## On the strain along [1-100] under uniaxial stress required for a given band gap of NaCoO2 (R-3m)

At what strain along [1-100] under uniaxial stress does the band gap of NaCoO2 (R-3m) reach 0.671 eV, to within 0.006 eV? This question is addressed here by calculations with WC in SIESTA. The set of settings at which calculations were possible is limited to 0, +1, +2 and +3 %.

Calculated at 0 %, the value is 0.745 eV.

A value that is too high at an extreme setting leaves only one direction open. Accordingly, +2 % was examined next, and it gave 0.668 eV. This value meets the target of 0.671 eV within the tolerance, so no further runs are required.